The task is to determine the share of Ga replaced by Al that brings the formation energy of Ga3InSbAs3 (Cm) to −0.43 eV/atom, allowing a deviation of 0.01 eV/atom. Each run is an r2SCAN calculation in the unnamed plane-wave code. Consider only 0, 33.3, 66.7 and 100 %, since runs at any other setting are not possible here.

A first calculation at 33.3 % gives −0.40 eV/atom.

Too high. To learn which way to move, a second run follows at 66.7 %, giving −0.43 eV/atom.

The value is accepted. In total, two runs were made.